Calculations with SevenNet-l3i5 in SevenNet were used to find the share of N replaced by S giving ScN (rock salt) a lattice parameter a of 4.51 Å, within 0.01 Å. Runs were possible only at the following settings: 0, 3.7, 6.25 and 12.5 %.

The run at 3.7 % came first and gave 4.54 Å. The result exceeded the target, but a single run gave no direction. A second run at 0 % gave 4.51 Å. This was close enough to 4.51 Å, and the search was closed after two runs.